The aim is to find the thickness of a film with (110) faces at which SnS2 (I-42d) has an electron affinity of 5.30 eV, within 0.01 eV. The electron affinity is calculated with rVV10 in VASP. The geometries had been relaxed with PBE before the present calculations. For this search, runs are limited to 8.7, 10.9, 13 and 15.2 Å.

The search starts at 8.7 Å, which gives 5.16 eV.

Because the starting setting lies at the edge of the range and its result is too low, the remaining settings all lie on one side. Of these, 10.9 Å is run next and yields 5.23 eV.

The last step moved the value in the right direction but not far enough. The next run goes further, to 13 Å, and gives 5.27 eV.

The value approached the target but did not reach it. The next setting, 15.2 Å, lies further on and gives 5.30 eV.

The result matches 5.30 eV within the tolerance. The search ends here.